Sequential PBE calculations in VASP are used to identify, among 8 crystals that contain magnesium, a crystal with a density of 4.837 g/cm³ within 0.080 g/cm³. Known values of mean atomic mass for all candidates are as follows.

| candidate | mean atomic mass (u) |
|---|---|
| Mg3Sn2N2 (P4mm) | 48 |
| MgCd3Se4 (Cmm2) | 85 |
| MgI (Fd-3m) | 76 |
| KMgF3 (P6_3/mmc) | 24 |
| Mg3Se4 (Cmmm) | 56 |
| MgSi3N2 (R-3m) | 23 |
| MgTe2 (Pa-3) | 93 |
| Mg5CdSe6 (P3m1) | 59 |

For crystals that contain magnesium, a higher density is mostly found together with a higher mean atomic mass, according to earlier results. Candidates are chosen accordingly.

The first candidate, KMgF3, gives a density of 2.526 g/cm³. The result is too low. Next is a crystal with a higher mean atomic mass: MgTe2, with 93 u. It gives 5.173 g/cm³. Linear estimate: mean atomic mass of about 84 u. Among the remaining candidates, MgCd3Se4 (85 u) is nearest and yields 4.824 g/cm³. This crystal meets the criterion. The search ends after three runs.